Among 10 crystals that contain silver, a crystal with an elastic constant C13 of 81.33 GPa, within 3.00 GPa, is sought. Calculations with PET-OMat-S in UPET are carried out for one candidate after another.

Values of the formation energy from earlier calculations are given below for all candidates.

| candidate | formation energy (eV/atom) |
|---|---|
| Mn2NiAgSb2 (R3m) | 0.0162 |
| AgGaS2 (P3m1) | -0.3653 |
| NiAg2Au4Pt (P4/mmm) | 0.0274 |
| Ag3AuCl4 (I4/mmm) | -0.4120 |
| CoCu4Ag2Rh (P4/nmm) | 0.2125 |
| AgPdSn (I4/mmm) | -0.2658 |
| Co5Ag6Ir (P3m1) | 0.3056 |
| Co5Ag6Au (P3m1) | 0.2550 |
| HfAg3 (P6_3/mmc) | 0.1276 |
| Fe2Co4AgSi (R-3m) | -0.0529 |

A trend known from earlier results for crystals that contain silver was used: a higher formation energy mostly goes with a higher elastic constant C13. First, Co5Ag6Au is calculated, giving an elastic constant C13 of 76.47 GPa. A crystal with a higher formation energy is required, as the last value is too low. Co5Ag6Ir, whose formation energy is 0.3056 eV/atom, yields 81.09 GPa. The target 81.33 GPa is thereby met, so this crystal was taken as the one looked for.